The question to be answered is at which number of layers the electron affinity of CdCl2 (R-3m) reaches 4.14 eV, within 0.02 eV. It is answered by calculations with r2SCAN+D3(BJ) in GPAW 26.7.0. Before the values were computed, the structures were relaxed with PBE+D3(BJ). The settings at which a calculation may be performed are restricted to 1, 2, 3 and 5 layers.

First, the calculation is carried out at 1 layer. The result is 3.79 eV. At the first setting, which lies at one end of those available, the value is too low. It follows that the next candidate is 2 layers. This run gives 4.00 eV. A further step in the same direction is needed. At 3 layers, the calculation gives 4.08 eV. The target has been approached but not reached. Continuing in the same direction, 5 layers is chosen, and 4.15 eV is obtained. The result agrees with the target within the tolerance, so the search is stopped after four runs.

For reference, every run is summarized below in the order of execution.

| layers | electron affinity (eV) |
|---|---|
| 1 | 3.79 |
| 2 | 4.00 |
| 3 | 4.08 |
| 5 | 4.15 |